## Tuning the minimum direct gap of WSnO5 (Pmc2_1) by biaxial strain in the (100) plane

Which biaxial strain in the (100) plane gives WSnO5 (Pmc2_1) a minimum direct gap of 2.198 eV within 0.006 eV? Calculations with PBE in VASP answer this. Calculations are available only at -1.6, -0.8, 0, +0.8 and +1.6 %.

We start at 0 % and obtain 2.128 eV. The result falls short of the target. A run at -1.6 % shows which way to move, giving 2.071 eV.

By a linear estimate, the target lies at about +1.96 %. The next run uses +1.6 %, the nearest available, and gives 2.196 eV. With the result this close to 2.198 eV, within the tolerance, no further runs are needed. The search took three runs.